Using the unnamed code with PBEsol, I looked for the share of As replaced by P at which the lattice parameter a of Al3Ga2InAs6 (Cm) came to 14.6950 Å, allowing a deviation of 0.0300 Å. I was limited to runs at 0, 16.7, 66.7, 83.3 and 100 %, so no intermediate settings were tried.

Starting at 16.7 %, I got 14.9793 Å. This was too high. With only one result I could not tell which way to move, so the second run was at 83.3 %, giving 14.6038 Å. A straight line through the last two runs reached the target at about 67 %. The nearest available setting was 66.7 %, which gave 14.6879 Å. With that run inside the tolerance, the search was complete after three runs.